## Pressure required for a given volume per atom of Sn2CO2 (I-4m2)

For Sn2CO2 (I-4m2), the pressure was sought at which the volume per atom equals 14.732 Å³ to within 0.040 Å³, using CP2K with PBEsol. No settings other than 0, 1.5, 3 and 6 GPa are accessible in the calculations.

The search was started at 0 GPa, where a value of 14.973 Å³ was obtained. Because pressure lowers the volume per atom, a result that is too high indicates on which side the next setting lies. 1.5 GPa was therefore run, giving 14.706 Å³. The target of 14.732 Å³ is thereby met within the tolerance, and the search was stopped. An exact value of 14.732 Å³ would be expected at approximately 1.35 GPa, by interpolation between the runs.